Using PET-OMat-S+D3(BJ) in UPET, I searched for the biaxial strain in the (0001) plane at which the calculated strain normal to the plane of Si3N4 (P6_3/m) equals 0.5 % to within 0.1 %. Calculations can be carried out only at the following settings: -2, -1, +1 and +2 %.

The first run, at -2 %, gave 1.0 %. It is known that a crystal that is stretched in a plane usually gets thinner across it. As my value so far was too high, I moved to -1 %, where the calculation gave 0.5 %. With this value inside the tolerance, I stopped the search after two runs in total.